Finding the pressure that gives TiO2 (I4_1/amd) the wanted volume per atom

I am searching for the pressure that brings the volume per atom of TiO2 (I4_1/amd) to 10.98 Å³, within 0.04 Å³. Each run is a PBE calculation in VASP. I can only run the calculations at 0, 4, 8 and 12 GPa.

Run 1 at 0 GPa: 11.70 Å³. The current value is too high, and pressure lowers the volume per atom. That points me to 8 GPa, which came out at 11.20 Å³. The last two runs, joined by a straight line, point to about 11.5 GPa. The closest I can take is 12 GPa, which gives 10.97 Å³. That matches 10.98 Å³ within tolerance. Done.